## Thickness of a hydrogen-capped film with (11-20) faces as a route to a target band gap in Si3Sn (P3m1)

At which thickness of a hydrogen-capped film with (11-20) faces does the band gap of Si3Sn (P3m1) reach 3.3 eV, within 0.1 eV? Calculations with LAK in VASP 6.6.1 answer this. The structures come from an earlier relaxation with r2SCAN. The available settings are 4, 6, 8 and 10 Å, and no others can be run.

The first run, at 6 Å, gives 2.6 eV. The value lies below the target. Since the direction is not yet known, a second run follows at 4 Å. It gives 3.3 eV. This result is close enough to the target, so no further run is needed.